Target: a strain normal to the plane of -1.0 % for Mn2CuAsSe4 (Cm), within 0.2 %. Variable: biaxial strain in the (001) plane. Method: PBEsol in VASP. Only the following settings are available: -2, -1, +1 and +2 %.

The search begins at +2 %, with a result of -2.4 %.

Because a crystal that is stretched in a plane usually gets thinner across it and the current value is too low, the next setting to try is -1 %. This yields 1.2 %.

From the last two runs, a straight line puts the target at about +0.8 %. At +1 % the value is -1.1 %.

The run at +1 % gives -1.1 %. This meets the target of -1.0 %. The search took three runs.